I wanted one of 16 crystals of two elements with a density of 12.7 g/cm³, within 0.5 g/cm³. The candidates were calculated one by one with LDA in VASP.

These are the candidates, along with their mean atomic mass, which is already known:

| candidate | structure | mean atomic mass (u) |
|---|---|---|
| TaS2 | P6_3/mmc | 81.7 |
| ZrHg | P4/mmm | 145.9 |
| Li2Pd | P6/mmm | 40.1 |
| Be2C | antifluorite | 10.0 |
| AgCl | rock salt | 71.7 |
| HfO2 | I4_1/amd | 70.2 |
| YPt3 | Cu3Au type | 168.5 |
| RbBr | rock salt | 82.7 |
| YZn2 | cubic Laves | 73.2 |
| Al3Ni5 | Cmmm | 46.8 |
| NbSi2 | P6_422 | 49.7 |
| CoO | rock salt | 37.5 |
| AuRe3 | Cu3Au type | 188.9 |
| LaSe | rock salt | 108.9 |
| YbRh2 | cubic Laves | 126.3 |
| AuSb3 | P4/mmm | 140.6 |

Earlier results for crystals of two elements show that a higher mean atomic mass mostly goes with a higher density, so that's a useful guide for picking the next candidate.

The first candidate is NbSi2, and its density comes out at 5.8 g/cm³.

Since the result is below the target, I picked a crystal with a higher mean atomic mass, YbRh2 with 126.3 u, and got 12.7 g/cm³.

This one meets the target of 12.7 g/cm³, so the search ends here after two runs.